This search asks which of 15 sheets that contain selenium reaches an electron affinity of 4.58 eV, with a tolerance of 0.06 eV. The calculations use PBE+D3(BJ) in GPAW 26.7.0 and treat the candidates one by one.

The band gap of each candidate is already known from earlier calculations, and the table below lists it.

| candidate | form | band gap (eV) |
|---|---|---|
| HfSeS | parallel, S over Se | 0.613 |
| ZrHf2Se4S2 | single layer | 0.594 |
| HfSe2 | 5 layers | 0.336 |
| Ga4TeSe2S | 2 layers | 1.367 |
| LiHf2CuSe5 | 2 layers | 0.336 |
| Ga3Se2S | single layer | 2.166 |
| WSe2 | 3 layers | 1.092 |
| SnSe2 | 4 layers | 0.580 |
| AgSbP2Se6 | 2 layers | 1.097 |
| Sb4Te5Se | 2 layers | 0.327 |
| InSb2Se4Br | single layer | 1.200 |
| BiSbTeSe2 | parallel, Se over Se | 0.736 |
| Hf2SeS3 | 2 layers | 0.765 |
| InSe | parallel, Se over In | 1.083 |
| Bi5SbTe8Se | single layer | 0.816 |

We can let earlier results guide the search. Among sheets that contain selenium, those with a larger band gap have mostly shown a smaller electron affinity. For SnSe2, the first candidate, the result is 5.27 eV. Since the result is too high, the next candidate should have a larger band gap. InSb2Se4Br, at 1.200 eV, gives 4.39 eV. Estimate by straight line: band gap ≈ 1.066 eV. Next InSe (1.083 eV): 4.56 eV. This crystal therefore meets the target of 4.58 eV within the tolerance, and the search stops after three runs.